We want the biaxial strain in the (001) plane at which MgO (rock salt) has a band gap of 6.92 eV, within 0.02 eV. The calculations for this are done with G0W0@PBE in ABINIT. Before these calculations, the crystal structures had been relaxed with a different method, PBEsol. For this question, the runs are limited to 0, +0.8, +1.6 and +2.4 %. Other settings cannot be computed here.

The calculation at 0 % comes first and gives 7.22 eV.
Here is what we know so far: the first run used the end of the range, and its value is too high. The remaining settings all lie on one side of it. Trying +1.6 % next, we get 6.92 eV.
Good, that lies within the tolerance of the target value. The search ends here.